We search 11 crystals that contain magnesium for a band gap of 2.68 eV, within 0.10 eV, with one LDA calculation in VASP 6.6.1 per candidate. Each candidate's mean atomic mass, already known, is listed in the table.

| candidate | mean atomic mass (u) |
|---|---|
| MgHg3Te4 (P-43m) | 142.1 |
| MgZn2O3 (Cmc2_1) | 33.8 |
| MgCo2S4 (spinel) | 38.6 |
| MgZrN2 (P3m1) | 35.9 |
| Mg2Zn3CdSe6 (P31m) | 69.2 |
| Mg3CdSe3S (R3m) | 56.8 |
| MgWPb2O6 (Fm-3m) | 71.9 |
| MgZrSb2 (R-3m) | 89.8 |
| Mg3MnTe4 (P-4m2) | 79.8 |
| Mg8SeS7 (P3m1) | 31.1 |
| Mg2Sc2AlGaO8 (Pm) | 25.9 |

Previous results for crystals that contain magnesium link a higher mean atomic mass mostly to a smaller band gap, and the choice is based on this.

1. We start with MgWPb2O6, whose band gap comes out as 2.29 eV.
2. The value falls short of the target, so Mg3CdSe3S, with a lower mean atomic mass of 56.8 u, comes next and gives 2.03 eV.
3. The result for Mg3CdSe3S runs against the rule of thumb and lies further from the target, so more than the mean atomic mass matters. We continue. A lower mean atomic mass should raise the result, so MgCo2S4 (38.6 u) is calculated next, giving 0.58 eV.
4. MgCo2S4 moved away from the target despite the rule of thumb, showing that the mean atomic mass does not decide alone. The search continues. Being too low, the result calls for a lower mean atomic mass. Mg2Sc2AlGaO8, with 25.9 u, gives 3.80 eV.
5. A linear estimate from the last two results places the target at a mean atomic mass of about 30.3 u. The closest remaining candidate is Mg8SeS7, at 31.1 u, which gives 2.71 eV.

This is the crystal sought, and the search ends.